Among 11 crystals of three elements, the one with a density of 8.5 g/cm³ is to be found, to within 0.2 g/cm³. The candidates are calculated one at a time in the unnamed code with r2SCAN+D3(BJ).

Before the search is started, the mean atomic mass is known for every candidate, as shown below.

| candidate | mean atomic mass (u) |
|---|---|
| AlInO3 (R-3c) | 38 |
| SnTeS (P4_2mc) | 93 |
| HfCdO3 (R-3) | 68 |
| LiC2N3 (Cmcm) | 12 |
| SiSn3O8 (C2/m) | 43 |
| TaPtSe4 (P2/m) | 115 |
| Si7SnC8 (P3m1) | 26 |
| Mo2Se3S (P3m1) | 77 |
| NbAlO4 (C2/m) | 31 |
| HgCdTe2 (R3m) | 142 |
| TaWSe4 (P-6m2) | 113 |

The choice of candidates can be guided by earlier results for crystals of three elements. In those, the density was mostly higher when the mean atomic mass was higher.

To begin with, the density of SiSn3O8 is calculated. It is 6.6 g/cm³.

The result lies below the target. For this reason Mo2Se3S is taken next, as its mean atomic mass is higher (77 u). A value of 6.4 g/cm³ is obtained.

The result for Mo2Se3S has moved away from the target, against the rule of thumb. So mean atomic mass is not all that counts, and the search is continued. A higher mean atomic mass should bring the value up, so TaPtSe4 is chosen, with 115 u. Its result is 8.4 g/cm³.

The crystal that was sought has thus been found.